Among 12 crystals of space group P1, we are looking for a formation energy of -2.912 eV/atom, within 0.080 eV/atom, calculating one candidate after another with r2SCAN in VASP 6.6.1.

The mean atomic mass is already known for every candidate and is listed below.

```
candidate	mean atomic mass (u)
CdSiGeSnO7	40
TaNbS5	62
Al2InB3Sb5As	74
CdHg5Se6	132
NaLiY2S4	42
Pt8SeS7	117
ZrW3O8	64
AlIn5SbAs3N2	81
Al2GaInSb4	91
Rb4B4Se5S7	50
Zn2CdHg2PbS6	87
La2B4BrClO8	35
```

In earlier results for crystals of space group P1, those with a higher mean atomic mass have tended to show a higher formation energy, and we use that to choose the next candidate.

Our first calculation, for Rb4B4Se5S7, gives -0.788 eV/atom.

The value is too high, so we went for La2B4BrClO8, which has a lower mean atomic mass of 35 u. It gives -2.960 eV/atom.

So this is the crystal we were looking for, and the search ends after two runs.